The aim is to find the biaxial strain in the (010) plane at which Sc2SiGeO7 (Cm) has a minimum direct gap of 6.520 eV, within 0.004 eV. Method: HSE06 in VASP 6.6.1. Before these calculations, each structure was relaxed with PBE. Runs are possible only at the following settings: 0, +0.8, +1.6 and +2.4 %.

First run: 0 %, result 6.530 eV.

Starting at the extreme setting left a value that is too high. Every remaining setting lies on one side. The next run uses +1.6 % and gives 6.503 eV.

By a straight line through the last two points, the target lies at about +0.59 %. +0.8 % is the nearest setting and gives 6.521 eV.

Close enough to the target. Search finished after three runs.

The table below lists all runs in the order they were made.

| strain (%) | minimum direct gap (eV) |
|---|---|
| 0 | 6.530 |
| 1.6 | 6.503 |
| 0.8 | 6.521 |